Finding a target net spin moment per atom among films that contain manganese

Candidates: 11 films that contain manganese. Target: a net spin moment per atom of 1.41 μB, within 0.04 μB. Method LDA, code CP2K, one candidate per run. The structures used here come from an earlier relaxation with PBEsol.

From earlier calculations, the density of states near the Fermi level values are as follows.

| candidate | crystal structure | film | DOS within 0.2 eV of the Fermi level (states/eV per atom) |
|---|---|---|---|
| MnGaNi2(100) | I4/mmm | 7.5 Å | 0.72 |
| MnCoGe(11-20) | P6_3/mmc | 4.0 Å | 0.88 |
| MnNi2Sn(110) | Heusler | 4.2 Å | 0.78 |
| MnCdSeS(11-20) | R3m | 5.7 Å | 0.35 |
| MnAlCdCu(110) | P4mm | 8.0 Å | 0.57 |
| MnB(001) | Pnma | 6.1 Å | 0.75 |
| Mn2Fe3(100) | C2/m | 5.7 Å | 1.45 |
| Mn3Sn(0001) | P6_3/mmc | 8.5 Å | 1.12 |
| Mn2CdSi(110) | P4/mmm | 5.8 Å | 0.86 |
| LaMn2Si2(101) | I4/mmm | 3.7 Å | 1.02 |
| MnCo2Sb(110) | Heusler | 8.4 Å | 0.62 |

Trend from earlier results, limited to films that contain manganese: higher density of states near the Fermi level, mostly larger net spin moment per atom. Candidates are picked accordingly.

Run 1 is MnCo2Sb(110). Its net spin moment per atom is 1.33 μB. Too low. The next choice is MnGaNi2(100), whose density of states near the Fermi level is higher at 0.72 states/eV per atom. It yields 1.07 μB. Contrary to the rule of thumb, MnGaNi2(100) is further from the target than the previous candidate. The density of states near the Fermi level is not the only factor. To bring the value up, MnCoGe(11-20) is taken next, with a higher density of states near the Fermi level of 0.88 states/eV per atom. It gives 1.41 μB. The target value 1.41 μB is met by this crystal, and the search stops.